**Which biaxial strain in the (100) plane gives ZrHfGe2O8 (I-4) the minimum direct gap we want?**

Using PBE in Quantum ESPRESSO, I look for the biaxial strain in the (100) plane at which the minimum direct gap of ZrHfGe2O8 (I-4) equals 3.962 eV, within 0.009 eV. You can choose among -1, 0, +1 and +2 %, since these are the settings at which runs can be done.

My first run, at 0 %, gives 3.989 eV.

I am above the target and do not yet know in which direction to go. At +2 % I get 3.828 eV.

0 % and +2 % enclose the target, so +1 % comes next. It gives 3.961 eV.

The result lies within the tolerance, so I am done after three runs.